Among 11 crystals of two elements, the aim is one with a minimum optical phonon frequency of 51.4 cm⁻¹, give or take 5.0 cm⁻¹. The minimum optical phonon frequency is calculated with MACE-MPA-0+D3(BJ) in MACE for one candidate after another. Each candidate comes with a known mean atomic mass, shown in the following table.

| candidate | structure | mean atomic mass (u) |
|---|---|---|
| CuCl | wurtzite | 49.5 |
| Cu2O | Pn-3m | 47.7 |
| TiO2 | I4_1/amd | 26.6 |
| CdSe | wurtzite | 95.7 |
| NiCl2 | R-3m | 43.2 |
| WSe2 | P6_3/mmc | 113.9 |
| InSe | R3m | 96.9 |
| B2S3 | P3_121 | 23.6 |
| Sc2O3 | C2/m | 27.6 |
| Al4C3 | R-3m | 20.6 |
| AuBr | P4_2/ncm | 138.4 |

Previous results offer a hint for crystals of two elements: where the mean atomic mass is higher, the minimum optical phonon frequency is mostly lower. Starting with CdSe, the calculation gives 29.6 cm⁻¹. Below the target, then. Next in line is CuCl, chosen for its lower mean atomic mass of 49.5 u, and it gives 29.0 cm⁻¹. The rule of thumb fails for CuCl, whose result moves away from the target. Something besides mean atomic mass matters, so more candidates follow. To bring the value up, a crystal with a lower mean atomic mass is chosen: Sc2O3, at 27.6 u. It gives 94.8 cm⁻¹. The last two points suggest, along a straight line, a mean atomic mass near 42.0 u. Among those left, NiCl2 is closest at 43.2 u, and its result is 155.5 cm⁻¹. With NiCl2, the value drifts away from the target despite the rule of thumb. So mean atomic mass is only part of the picture, and the search carries on. Since the value is above the target, Cu2O follows, its mean atomic mass of 47.7 u being higher. It returns 50.5 cm⁻¹. That matches the target of 51.4 cm⁻¹, so this crystal is the one sought.